The task is to find, among 13 antimony-doped crystals that contain germanium, one with a substitution energy of 1.199 eV ± 0.060 eV. Candidates are calculated one by one with r2SCAN in VASP. The distance to the site's neighbours of each candidate is known from earlier calculations. The table lists it.

| candidate | crystal structure | defect | mean distance to neighbours (Å) |
|---|---|---|---|
| Si3Ge | Pmc2_1 | Sb-doped, cell of 32 atoms | 2.5836 |
| CdGeO3 | R-3c | Sb-doped, cell of 40 atoms | 2.0051 |
| CuAgHgGeTe4 | I-4 | Sb-doped, cell of 32 atoms | 2.8621 |
| TiPdGe | P-62m | Sb-doped, cell of 27 atoms | 2.7000 |
| CaAu2Ge2 | I4/mmm | Sb-doped, cell of 25 atoms | 2.8277 |
| Si3GeSnC3 | P3m1 | Sb-doped, cell of 32 atoms | 2.6599 |
| Si4Ge3Sn | Cm | Sb-doped, cell of 32 atoms | 2.6115 |
| Ba2ZnGe2O7 | P-42_1m | Sb-doped, cell of 24 atoms | 1.9725 |
| SiGe | wurtzite | Sb-doped, cell of 36 atoms | 2.5817 |
| Si5Ge7 | P3m1 | Sb-doped, cell of 36 atoms | 2.6256 |
| Hf2Ge | I4/mcm | Sb-doped, cell of 24 atoms | 2.8619 |
| Mg8SiGe3 | Pm-3m | Sb-doped, cell of 24 atoms | 2.9124 |
| YAl2Ge2 | P-3m1 | Sb-doped, cell of 30 atoms | 2.7237 |

For antimony-doped crystals that contain germanium, earlier results link distance to the site's neighbours and substitution energy. A larger distance to the site's neighbours usually comes with a lower substitution energy. The next candidate is chosen on this basis.

1. The search starts with Sb-doped Ba2ZnGe2O7, whose substitution energy is 2.546 eV.
2. That is too high. The next candidate has a larger distance to the site's neighbours. It is Sb-doped SiGe, at 2.5817 Å, and it gives 1.221 eV.

This crystal is the one sought. No further candidates need checking.